For Ru (hcp), the pressure giving a lattice parameter a of 2.716 Å, within 0.003 Å, is located through GFN1-xTB calculations in tblite. Only the following settings are available for runs: 0, 4, 8, 12 and 16 GPa.

The first run, at 0 GPa, gives 2.733 Å.
The value is too high. Since pressure usually shortens the lattice parameters, the next run uses 8 GPa, which gives 2.701 Å.
The last two runs, joined by a straight line, meet the target at roughly 4.2 GPa. The next run is at 4 GPa: 2.716 Å.
With this result inside the tolerance, the search ends. It took three runs.